We have 11 sheets that contain selenium to choose from. We want one with a minimum direct gap of 0.448 eV, give or take 0.030 eV. Each candidate is calculated in turn with rev-vdW-DF2 in Quantum ESPRESSO. Earlier calculations give the mean nearest-neighbour distance of each candidate. Here they are.

```
candidate                       form  mean nearest-neighbour distance (Å)
Ga2In2SeS3                  2 layers                                2.412
MoTeSe       turned 180°, Te over Mo                                2.606
Pb2TeSe                 single layer                                2.954
SnBi2Te2Se2             single layer                                2.967
PtSnSe2S2                   3 layers                                2.480
ZrHfSe3S                single layer                                2.617
Ge2Sb2Se5               single layer                                2.806
Sc2GeTe2Se2             single layer                                2.719
Mo4Se5S3                    2 layers                                2.460
GaSe                    single layer                                2.466
CdPSe3                      2 layers                                2.340
```

We can lean on earlier results for sheets that contain selenium. In those, crystals with a larger mean nearest-neighbour distance mostly had a smaller minimum direct gap. The choice follows this trend.

1. The first candidate is Ge2Sb2Se5. Its minimum direct gap comes out as 0.739 eV.
2. The result is too high. We move to a larger mean nearest-neighbour distance and take Pb2TeSe (2.954 Å). It gives 0.942 eV.
3. This is further from the target than before, even though Pb2TeSe was chosen by the rule of thumb. Clearly the mean nearest-neighbour distance is not the only thing that matters. We keep going. We are above the target. So we look for a larger mean nearest-neighbour distance. SnBi2Te2Se2, at 2.967 Å, gives 0.455 eV.

So the search ends here, after three runs. This is the crystal we wanted.